### Biaxial strain in the (0001) plane and the band gap of GaSe (R3m)

Problem: determine the biaxial strain in the (0001) plane that gives GaSe (R3m) a band gap of 0.22 eV ± 0.04 eV. Method: PBEsol, as run in FLEUR MaX-R8.1. Before these calculations, the structures had been relaxed with a different method, PBE+D3(BJ). The setting can take only the values -2, -1, 0, +1 and +2 %, and each run uses one of these.

Starting at −2 %, the calculation gives 1.09 eV. An extreme setting was used first, and the value it produced is above the target. Because no setting lies further out, the search proceeds inward to −1 %, which gives 0.91 eV.

A linear estimate gives about +2.8 %. The next run uses the nearest available setting, +2 %, and yields 0.22 eV. The target is reached within the tolerance after three runs, and the search ends here.

For reference, the runs described so far are listed below in chronological order.

\begin{tabular}{lr}
\hline
strain (\%) & band gap (eV) \\
\hline
-2 & 1.09 \\
-1 & 0.91 \\
2 & 0.22 \\
\hline
\end{tabular}